### Finding the biaxial strain in the (111) plane at which AlN (zinc blende) reaches a chosen minimum direct gap

The aim here is to find the biaxial strain in the (111) plane at which the minimum direct gap of AlN (zinc blende) reaches 5.67 eV, within 0.04 eV. This is done with calculations using G0W0@PBE in VASP. Before these calculations, the crystal structures were relaxed with PBE, which is another method. Only a fixed set of settings is available for the runs, namely -2, -1, 0, +1 and +2 %.

The value at 0 %, the first setting tried, is 5.56 eV. So far the value is too low, and one run cannot tell which way to go. The second run, at +1 %, gives 5.32 eV.

This moved away from the target, so the next run goes in the other direction, to -2 %. This gives 5.78 eV. The last two results suggest, using a straight line, that the target lies at about -1.3 %. The run at -1 %, the nearest available setting, gives 5.68 eV. Since this lies within the tolerance, no further runs are needed.